Target: a mean nearest-neighbour distance of 2.5381 Å for TaWMo2Se8 (P-6m2), within 0.0020 Å, to be reached by adjusting the biaxial strain in the (0001) plane. Runs use r2SCAN+rVV10 in VASP. Possible settings: -3, -1.5, 0, +1.5 and +3 % only.

A first calculation at 0 % yields 2.5481 Å.

Current result too high, and stretching a crystal usually moves its atoms apart, so the search moves to -3 %. Result: 2.5282 Å.

A straight line through the last two runs reaches the target at about -1.5 %. The nearest available setting is -1.5 %, which gives 2.5378 Å.

This is within the tolerance, so the search ends.